We look among 11 films that contain sodium for one whose electron affinity is 2.65 eV, to within 0.07 eV. Each candidate is calculated separately with r2SCAN in VASP.

For every candidate, the band gap is available from earlier calculations. They are listed below.

```
candidate	crystal structure	film	band gap (eV)
NaNiO2(100)	C2/m	10.1 Å	0.2
NaBF4(001)	Cmcm	10.3 Å	8.9
NaZnSb(100)	P4/nmm	6.6 Å	0.3
NaYbS2(11-20)	R-3m	3.9 Å	3.6
NaMgF3(001)	Pnma	8.0 Å	6.8
Na3Bi(0001)	P6_3/mmc	4.8 Å	0.6
Na2LiRh3O6(010)	C2/m	14.1 Å	0.2
Na2Se(110)	antifluorite	4.8 Å	2.6
NaSnP(11-20)	P6_3mc	7.9 Å	1.2
NaTaN2(11-20)	R-3m	6.2 Å	1.9
NaS(11-20)	P6_3/mmc	6.7 Å	1.7
```

Among films that contain sodium, a larger band gap has mostly gone with a smaller electron affinity in earlier results, so the search uses that.

NaZnSb(100) first. Its electron affinity is 3.38 eV. Too high, so we go to a larger band gap: NaTaN2(11-20) (1.9 eV), which gives 2.16 eV. On a straight line through the last two points, the target needs a band gap of roughly 1.3 eV. Nearest among those left: NaSnP(11-20), at 1.2 eV. It gives 2.61 eV. So this is the crystal we were looking for.